**Selecting from crystals that contain copper by Young's modulus**

Calculations with MACE-MPA-0 in MACE are used to search 10 crystals that contain copper. The target is a Young's modulus of 45 GPa, with a tolerance of 4 GPa. One candidate is calculated at a time. The volume per atom of each candidate is known from earlier calculations. The values are listed below.

```
candidate	structure	volume per atom (Å³)
Cu3Pd3Sn2	Pmm2	15.6
NiCu2Ag3Sn2	Pmm2	16.8
LiCuSn	P6_3/mmc	17.2
Ga2CuSiN4	P-6m2	10.5
Cu3Sb2P4	P-43m	21.6
AlCu9Pt2	P4/mmm	12.8
Hf4Cu3SnO12	Im-3	11.9
Mn2In8NiCu	P422	20.4
YCuTeO	P3m1	21.4
NiCu2Pt	I4/mmm	12.7
```

We draw on earlier results for crystals that contain copper. In these, a larger volume per atom usually comes with a lower Young's modulus. The search is guided accordingly. The starting candidate is Cu3Pd3Sn2. The value obtained is 94 GPa. This is too high. The next candidate should have a larger volume per atom. We take Mn2In8NiCu, with a volume per atom of 20.4 Å³. It gives 65 GPa. Too high. We move to a larger volume per atom and select Cu3Sb2P4, with 21.6 Å³. There the value is 45 GPa. With this result the target is met. The search ends here.